For 13 crystals that contain selenium, the question is which one has a density of 5.2 g/cm³ within 0.1 g/cm³. Runs use LDA with SIESTA, one crystal at a time.

The candidates and their mean atomic masses, known in advance:

```
candidate,structure,mean atomic mass (u)
NbPt2Se6,C2/m,106.32
Pb2Bi2Se5,P-3m1,136.36
Zn5HgSe6,Pm,83.44
Ba3CaRu2Se9,P-3m1,91.00
IrRu3Se8,R-3,93.93
Hg2TeSe,R3m,151.94
GaInTeSe,Cm,97.78
Zr4Te7Se,P3m1,111.42
VSnSe2S2,P3m1,65.29
GaAuSe2,P-6m2,106.16
MoTeSe,P-6m2,100.84
ZnSe2,P6_3/mmc,74.44
RbMg2AsSe,I-4m2,57.59
```

Within crystals that contain selenium, earlier data link a higher mean atomic mass with a higher density in most cases. This guides the choice, and the rule is not applied beyond crystals that contain selenium. First candidate: ZnSe2, giving 6.1 g/cm³. Above target, so a lower mean atomic mass is needed. RbMg2AsSe, at 57.59 u, gives 3.1 g/cm³. By linear estimate from the last two results, the target lies near a mean atomic mass of 69.39 u. The closest remaining candidate, VSnSe2S2 at 65.29 u, gives 5.3 g/cm³. This crystal is the one sought, and the search ends after three runs.